The task is to find a crystal with an electron affinity of 3.63 eV among 9 films with (110) faces. A result within 0.10 eV counts. We run HSEsol in VASP, one candidate at a time. The structures used here were not relaxed with the same method. They had been relaxed with PBEsol first.

Before we start, here is the band gap of each candidate, taken from earlier calculations.

| candidate | crystal structure | film | band gap (eV) |
|---|---|---|---|
| AgBr(110) | – | 14 Å, Ag at the surface | 1.92 |
| SiGe(110) | zinc blende | 9.8 Å, H-capped | 1.65 |
| GaN(110) | – | 8 Å, Ga at the surface | 0.19 |
| ZnSnSb2(110) | I-42d | 8.9 Å | 0.50 |
| SrTe(110) | rock salt | 11.7 Å | 2.07 |
| CsKSe(110) | half-Heusler | 14.2 Å | 2.43 |
| LaTaO4(110) | C2/m | 7.7 Å | 5.71 |
| BaTe(110) | rock salt | 14.7 Å | 1.95 |
| Rb2Ag5Br7(110) | – | 14 Å, Rb at the surface | 1.84 |

Among films with (110) faces, a larger band gap mostly goes with a smaller electron affinity. This guides our choice. First up: Rb2Ag5Br7(110). We get an electron affinity of 0.99 eV. Since the value is too low, a crystal with a smaller band gap is chosen next. This is GaN(110), with 0.19 eV, and it gives 4.91 eV. From a straight line through the last two results, we expect the target near a band gap of 0.73 eV. Among those left, ZnSnSb2(110) is nearest, with 0.50 eV. There we get 4.40 eV. Too high, so the next pick has a larger band gap. That is SiGe(110), at 1.65 eV, and it comes out at 3.30 eV. After four runs, the search stops here. The results so far and the search rule point to a band gap between 0.50 eV and 1.65 eV. None of the untried candidates has a value in that range. The closest result was that of SiGe(110), at 3.30 eV.